Calculations with PET-MAD-S 1.6 in UPET were used to find the thickness of a film with (110) faces at which Ga2GeTe (I-42d) has a mean nearest-neighbour distance of 2.5030 Å, within 0.0005 Å. No setting other than 4.2, 8.4, 12.6 and 16.8 Å is accessible to the calculations.

At 4.2 Å, the first calculation gave 2.4777 Å. The search began at an extreme setting. That run gave a value below the target. All remaining candidates therefore lie on one side. The next run, at 8.4 Å, gives 2.4990 Å. The direction was right, but the step too small. We therefore continued to 12.6 Å and obtained 2.5019 Å. The last run approached the target but did not reach it. The next run, further along at 16.8 Å, yielded 2.5031 Å. This lies within the tolerance of the target value. No further runs are needed.